In this part we want to find which of 8 crystals of space group P3m1 that contain tin has an effective electron mass of 0.30 mₑ, within 0.01 mₑ. The effective electron mass is calculated for one candidate at a time with GLLB-SC in GPAW. For the crystal structures we relied on a previous relaxation done with r2SCAN.

Earlier calculations give us the minimum direct gap of each candidate, listed in the following table.

| candidate | minimum direct gap (eV) |
|---|---|
| Sn2PbTe2Se | 0.501 |
| GeSn2Te2Se | 0.709 |
| MgCdSnS3 | 1.942 |
| Zn5SnTe6 | 1.538 |
| MgGeSnS3 | 0.904 |
| Si5Sn | 0.819 |
| MgSnPbS3 | 1.082 |
| Si7SnC8 | 3.207 |

Our choice was guided by earlier results for crystals of space group P3m1 that contain tin, where those with a larger minimum direct gap mostly also have a larger effective electron mass.

For MgSnPbS3, our first candidate, we get an effective electron mass of 0.33 mₑ.

This is too high, so next we tried a crystal with a smaller minimum direct gap: MgGeSnS3, whose minimum direct gap is 0.904 eV. It gives 0.34 mₑ.

For MgGeSnS3, the result moved away from the target, against the rule of thumb, so the minimum direct gap is not all that counts. We carried on with the search. Because the result was too high, the search turned to a smaller minimum direct gap. Sn2PbTe2Se, with a minimum direct gap of 0.501 eV, gave 0.17 mₑ.

A linear estimate based on the last two results gives a minimum direct gap of about 0.809 eV. Of the remaining crystals, Si5Sn is closest at 0.819 eV, and its result is 0.30 mₑ.

This meets the target: Si5Sn gives 0.30 mₑ, which is close enough to 0.30 mₑ. We needed four runs in total.